The task: find the share of Ge replaced by Si at which Ge3N4 (P6_3/m) has a band gap of 4.7 eV, within 0.1 eV. We use r2SCAN in the unnamed code for each run. Keep the available settings in mind. They are 0, 33.3, 66.7, 83.3 and 100 %, and nothing in between.

Our first setting is 66.7 %. It gives 4.3 eV.

The result is too low. To see which way to go, we need a second run. At 83.3 % we get 4.7 eV.

That falls within the tolerance. We are done after two runs.